This section looks for the volume per atom that gives PbS (rock salt) a pressure of -0.9 GPa, within 0.3 GPa. All runs use revPBE in the unnamed plane-wave code. Calculations are available only at 26.084, 26.739, 27.296, 28.411 and 28.968 Å³.

At 28.968 Å³, the first run gives -1.8 GPa. A result that is too low calls for a change of setting. The change is chosen because a smaller volume means a higher pressure. 27.296 Å³ is taken next. It yields 1.0 GPa. A linear estimate from the last two runs puts the target near 28.43 Å³. The closest setting that can be used is 28.411 Å³. The run there gives -0.9 GPa. This value is close enough to the target. The search is complete.